In this part I wanted to find out at which share of Si replaced by Hf the volume per atom of Si3SnO8 (C2/m) reaches 11.1 Å³, within 0.2 Å³. To answer this I ran calculations with PBEsol in SIESTA 5.4.2. I could only run the calculations at 0, 33.3, 66.7 and 100 %.

The first calculation was at 100 %, and the result was 12.4 Å³.

Since I had started at one end of the range and the result was too high, I could only move in one direction. I chose 66.7 % next, and it gave 11.2 Å³.

Because this result is within the tolerance of the target, I did not need any further runs.